Screening crystals of space group P4/mmm that contain sulfur for a given elastic constant C11

The task is to find, among 11 crystals of space group P4/mmm that contain sulfur, a crystal with an elastic constant C11 of 86 GPa, within 6 GPa. We calculate the elastic constant C11 for one candidate after another, with PBEsol in SIESTA.

The following table gives the mean nearest-neighbour distance for each candidate, as obtained in earlier calculations.

```
candidate   mean nearest-neighbour distance (Å)
Ge2SeS                                   2.7577
SnPbSO2                                  2.3316
TaSF2                                    2.0989
Zn2SeS                                   2.5863
Cd2TeS                                   2.8736
Sn2SeS                                   2.9496
BaNa4S2Cl2                               2.7735
Cd2SeS                                   2.7641
Sn2TeS                                   3.0448
Pb2TeS                                   3.1195
Mg2TeS                                   2.8017
```

Earlier results for crystals of space group P4/mmm that contain sulfur show that those with a larger mean nearest-neighbour distance mostly have a lower elastic constant C11. We use this to guide the choice of candidates.

We start the search with Cd2TeS and obtain 108 GPa. The result is above the target. We therefore choose a candidate with a larger mean nearest-neighbour distance, namely Sn2SeS at 2.9496 Å, and obtain 98 GPa. From a linear estimate based on the last two runs, the target should lie at a mean nearest-neighbour distance near 3.0408 Å. The closest candidate left is Sn2TeS, with 3.0448 Å. Its result is 94 GPa. Since the value is too high, the next candidate should have a larger mean nearest-neighbour distance. We take Pb2TeS, with 3.1195 Å, which gives 88 GPa. At 88 GPa, Pb2TeS is close enough to 86 GPa, and the search is complete after four runs.